This search goes through 13 crystals that contain sodium until one reaches a maximum zone-centre phonon frequency without LO shift of 279.57 cm⁻¹ within 30.00 cm⁻¹. Calculations use PBE in VASP, one candidate at a time.

Known values of volume per atom from earlier calculations are collected here for all candidates.

| candidate | volume per atom (Å³) |
|---|---|
| Na4BrCl3 (I4/mmm) | 24.10 |
| NaLiTa2Se6 (R3) | 23.74 |
| NaAsF4 (R-3m) | 13.16 |
| Na2InSn (P6_3/mmc) | 29.80 |
| NaScO2 (I4_1/amd) | 11.66 |
| CsNaICl (R3m) | 39.28 |
| NaTl (Fd-3m) | 28.33 |
| NaAuSe (Cmme) | 33.41 |
| Na2TaNbO6 (Fm-3m) | 12.58 |
| Na2HCl (R-3m) | 19.04 |
| Na2CO3 (C2/m) | 11.97 |
| KNaCl2 (P-3m1) | 27.48 |
| Cs2NaMoF6 (Fm-3m) | 18.16 |

The choice of candidate follows a trend seen in earlier results for crystals that contain sodium: a larger volume per atom mostly comes with a lower maximum zone-centre phonon frequency without LO shift. First, Na2TaNbO6 is calculated, giving a maximum zone-centre phonon frequency without LO shift of 928.42 cm⁻¹. Since the value is too high, we choose NaTl, whose volume per atom is larger at 28.33 Å³. The result is 140.63 cm⁻¹. A linear estimate from the last two results points to a volume per atom near 25.55 Å³. The closest remaining candidate is Na4BrCl3, at 24.10 Å³, with a result of 182.13 cm⁻¹. A straight line through the two latest results suggests a volume per atom of about 14.17 Å³. The next run is for NaAsF4, at 13.16 Å³, and gives 436.98 cm⁻¹. The last two results, on a straight line, reach the target at a volume per atom of about 19.92 Å³. We take Na2HCl (19.04 Å³), the nearest remaining, and get 649.95 cm⁻¹. The result for Na2HCl moved away from the target, against the rule of thumb, so the volume per atom is not all that counts. Since the value is too high, we choose NaLiTa2Se6, whose volume per atom is larger at 23.74 Å³. The result is 265.00 cm⁻¹. The search therefore ends here, with this crystal as the one sought.